**Density screening of crystals of space group P6_3/mmc that contain lead against a target value**

Which of 15 crystals of space group P6_3/mmc that contain lead has a density of 4.196 g/cm³, within 0.200 g/cm³? To answer this, candidates are calculated one after another using PET-OMAD-S in UPET. For each candidate, the mean atomic mass is available in advance, as follows.

| candidate | mean atomic mass (u) |
|---|---|
| Ti3Pb | 88 |
| PbS | 120 |
| Tl3Pb | 205 |
| Pb2Bi | 208 |
| Ti2PbC | 79 |
| Na2InPb | 92 |
| Na2MgPb | 69 |
| PbHCl | 81 |
| Zn2Pb | 113 |
| PbSbS2 | 98 |
| Mg2PtPb | 113 |
| PbTe | 167 |
| TaPbS2 | 113 |
| VPbS2 | 81 |
| Ba3Nb2PbO9 | 63 |

The choice is guided by earlier results for crystals of space group P6_3/mmc that contain lead, in which a higher mean atomic mass usually accompanies a higher density. A first calculation, for PbTe, returns 6.711 g/cm³. With the value above the target, a candidate with a lower mean atomic mass is needed, and Zn2Pb (113 u) gives 9.527 g/cm³. With Zn2Pb the value drifted away from the target instead of approaching it. This indicates that the mean atomic mass is not the whole story, and the search continues. With the value above the target, a candidate with a lower mean atomic mass is needed, and Na2MgPb (69 u) gives 4.066 g/cm³. This is the crystal that was sought, and the search ends here.